Which of the 16 crystals that contain selenium has a mean nearest-neighbour distance of 2.316 Å? A result within 0.020 Å is accepted, and the mean nearest-neighbour distance is obtained for each candidate separately from PBEsol calculations in the unnamed plane-wave code. Values of mean atomic mass, already available for all candidates, are listed here.

| candidate | structure | mean atomic mass (u) |
|---|---|---|
| Cd3Hg2SeS4 | I-4m2 | 94.56 |
| VGaSe4 | I-4 | 72.76 |
| Zn3Cd2SeS4 | R3m | 62.82 |
| Pb4Se3S5 | Cm | 102.17 |
| PbSe | rock salt | 143.09 |
| InCuSe2 | Cmmm | 84.08 |
| Li2CeYSe4 | C2/m | 69.85 |
| Pd6TeSe5 | R32 | 96.75 |
| Zn5TeSe4 | I-4m2 | 77.04 |
| ZrHfSe4 | I-4m2 | 97.60 |
| Cs2TeSeO8 | I-4m2 | 50.03 |
| Ta4Se3SN4 | I4mm | 87.40 |
| Sn3PbSeS3 | Immm | 92.31 |
| AlGa2Ag3Se6 | C2 | 80.32 |
| Zn3SeS2 | Imm2 | 56.54 |
| Mg2AlCuSe4 | I-42m | 56.88 |

Earlier results for crystals that contain selenium show a tendency for a higher mean atomic mass to go with a larger mean nearest-neighbour distance, and this tendency guides the search.

1. The search is begun with Cd3Hg2SeS4, for which 2.542 Å is obtained.
2. The value lies above the target. A candidate with a lower mean atomic mass is therefore needed, and VGaSe4, with 72.76 u, is calculated, giving 2.302 Å.

The search is concluded here, as this crystal gives the required value.